## Target lattice parameter a of CdTe (zinc blende) via control of pressure

The question is at which pressure the lattice parameter a of CdTe (zinc blende) equals 6.4651 Å, to within 0.0090 Å. It is answered by r2SCAN+rVV10 calculations carried out in VASP. Runs are available only at the following settings: 0, 1, 2 and 4 GPa.

At 0 GPa, the calculated value is 6.5294 Å.

As pressure usually shortens the lattice parameters, a value that is too high indicates on which side to continue. The next run uses 2 GPa and yields 6.4371 Å.

Assuming a linear dependence between the last two runs gives 1.4 GPa. The closest setting available, 1 GPa, yields 6.4810 Å.

No available setting meets the tolerance. The target of 6.4651 Å falls between the results for 1 GPa and 2 GPa, which are adjacent settings. Closest result: 6.4810 Å, with 1 GPa. A straight line between the two results gives the target at approximately 1.4 GPa.